The task is to find the biaxial strain in the (110) plane at which KLaZrSnO6 (I-4) has a band gap of 3.489 eV. A result within 0.030 eV counts. We use PBEsol in VASP 6.6.1. The available settings are -2, -1, 0, +1 and +2 %. No values in between can be computed here.

We begin with a run at -2 %. It returns 3.993 eV.

We started at the extreme setting. The value was too high. So we can only move in one direction, and -1 % comes next. It gives 3.894 eV.

A linear estimate gives about +3.1 %. We pick +2 %, the closest available setting. The run gives 3.490 eV.

This is close enough to the target of 3.489 eV. We stop here.

All runs are collected in the following table. They appear in the order in which they were done.

```
strain (%),band gap (eV)
-2,3.993
-1,3.894
2,3.490
```